# MoS2 (R3m): finding the biaxial strain in the (0001) plane for a given strain normal to the plane

The task is to find the biaxial strain in the (0001) plane at which MoS2 (R3m) has a strain normal to the plane of −0.84 %, within 0.08 %. The runs use PBE+D3(BJ) in VASP. Only the following settings are available: -1.5, -0.75, +0.75 and +1.5 %.

At −0.75 %, the first run gives 0.40 %.

Because a crystal that is stretched in a plane usually gets thinner across it and the current value is too high, the next setting to try is +1.5 %. This yields −0.79 %.

The result is close enough to the target −0.84 %. No further run is needed.